We seek the biaxial strain in the (0001) plane at which the mean nearest-neighbour distance of ZrMoS4 (P-6m2) reaches 2.446 Å within 0.001 Å, using calculations with LDA in GPAW. Computations were restricted to -2.4, -1.6, -0.8 and 0 %.

Starting at 0 %, the result is 2.459 Å. The value so far is too high. Since stretching a crystal usually moves its atoms apart, the next setting is -0.8 %, which gives 2.453 Å. A straight line through the last two runs reaches the target at about -1.73 %. The nearest available setting, -1.6 %, gives 2.446 Å. The result matches the target of 2.446 Å within tolerance, and no further runs are needed.